The aim is to find the biaxial strain in the (11-20) plane at which the minimum optical phonon frequency of TaNbN2 (P-6m2) reaches 129.68 cm⁻¹, within 0.20 cm⁻¹. Calculations with PBE in the unnamed plane-wave code are used to answer this. Calculations are available only at 0, +1, +2 and +3 %, so the question can be answered only for these settings.

The search begins at 0 %, where the result is 141.36 cm⁻¹. Because the opening run at the extreme end of the range already produced a value above the target, the search could move in one direction only. At +2 % the result was 129.77 cm⁻¹. The result is close enough to the target value of 129.68 cm⁻¹, so the search ends after two runs.